Crystals of three elements with a chosen phonon-limited resistivity at 300 K

The aim is to find, among 13 crystals of three elements, a crystal whose phonon-limited resistivity at 300 K is 19.58 μΩ cm, to within 1.00 μΩ cm. Candidates are calculated one after the other using r2SCAN in the unnamed code. The table below lists the Fermi velocity of each candidate, taken from earlier calculations.

| candidate | structure | mean Fermi velocity (×10⁵ m/s) |
|---|---|---|
| TiVB2 | P4/mmm | 6.38 |
| InNiCu2 | P4/mmm | 6.29 |
| MgAgSn | half-Heusler | 10.21 |
| Mo2AsP | P-6m2 | 5.87 |
| NbAlC2 | R-3m | 7.27 |
| Mo2GeC | P-6m2 | 4.63 |
| AlCu2Ag | P4mm | 11.36 |
| Ti2RuMo | Heusler | 4.87 |
| Ti2AlMo | Heusler | 3.31 |
| YZrN2 | R-3m | 8.39 |
| TiAlCu2 | P4mm | 3.94 |
| NiPdSi2 | Pmm2 | 6.52 |
| Ti2AlRu | P4/mmm | 2.40 |

The choice here is guided by earlier results for crystals of three elements, where a higher Fermi velocity has mostly come with a lower phonon-limited resistivity at 300 K.

First up is Ti2RuMo, with a result of 10.77 μΩ cm. To bring the value up, a crystal with a lower Fermi velocity is needed. Ti2AlMo, with a Fermi velocity of 3.31 ×10⁵ m/s, gives 35.43 μΩ cm. A straight line through the last two results puts the target at a Fermi velocity of about 4.31 ×10⁵ m/s. Of the candidates left, Mo2GeC comes nearest, at 4.63 ×10⁵ m/s, and gives 23.50 μΩ cm. After three runs, the search ends without a match. The results so far and the rule that guided the search point to a Fermi velocity between 4.63 ×10⁵ m/s and 4.87 ×10⁵ m/s, but none of the untried candidates falls in that range. The closest result was that of Mo2GeC, at 23.50 μΩ cm.